The target is a lattice parameter a of 5.881 Å for GeS (rock salt), with a tolerance of 0.030 Å. The setting varied is share of S replaced by Te, and each point is calculated with PBE in VASP. Runs are restricted to 0, 25, 50, 75 and 100 %, with no intermediate settings possible.

The search begins at 50 %, with a result of 5.768 Å. The value is below the target. To see the direction of change, the next run is at 75 %, which gives 5.897 Å. That matches the target of 5.881 Å within the tolerance, and the search stops here. Between the runs, interpolation gives about 71.9 % for exactly 5.881 Å.